Finding the strain along [010] under uniaxial stress that gives TaNb2Al7Ni2 (Cm) a target volume per atom

Which strain along [010] under uniaxial stress brings the volume per atom of TaNb2Al7Ni2 (Cm) to 15.16 Å³, within 0.02 Å³? The answer is sought with r2SCAN in VASP 6.6.1. Calculations are available only at the following settings: -3, -1.5, 0, +1.5 and +3 %.

A first calculation at 0 % yields 14.98 Å³. The value so far is too low. Since stretching a crystal usually gives it more volume, the next run moves to +1.5 %, which gives 15.11 Å³.

The direction was right, the step too small. A run at +3 %, further on, gives 15.23 Å³. Neither +1.5 % nor +3 % gives a result within the tolerance, although the target of 15.16 Å³ falls between them and no setting lies in between. Of the two, +1.5 % comes closer, with 15.11 Å³. A straight line through both results meets the target at roughly +2.1 %.